## Search among crystals that contain hafnium for a given volume per atom

Target for this search: a volume per atom of 18.2 Å³, within 0.3 Å³, among 11 crystals that contain hafnium. The candidates are calculated one by one with r2SCAN in VASP 6.6.1. The candidates and their known values of the mean atomic mass are listed below.

| candidate | mean atomic mass (u) |
|---|---|
| NaLaZrHfO6 (F-43m) | 52.76 |
| Hf2MoN3 (P-3m1) | 82.49 |
| ZrHf2TiWN5 (Imm2) | 74.99 |
| HfSi2SnO8 (Cm) | 40.11 |
| HfPdSi (half-Heusler) | 104.33 |
| BaHfTi2O7 (Imma) | 47.60 |
| Zr2HfMoC4 (Cm) | 63.12 |
| Hf3GeO8 (P312) | 61.34 |
| Hf3Ti2Ga3 (P6_3/mcm) | 105.05 |
| HfAlGaMoO8 (Cm) | 41.59 |
| HfSiGe2O8 (P2/m) | 39.99 |

The choice is guided by a trend seen in earlier results for crystals that contain hafnium: where the mean atomic mass is higher, the volume per atom is mostly larger as well.

1. First, ZrHf2TiWN5 was calculated, giving 11.0 Å³.
2. Too low. Following the rule of thumb, Hf3Ti2Ga3 was chosen next for its higher mean atomic mass of 105.05 u, and it gave 18.0 Å³.

Hf3Ti2Ga3 gives 18.0 Å³, which satisfies the target of 18.2 Å³. This concludes the search, which required two runs.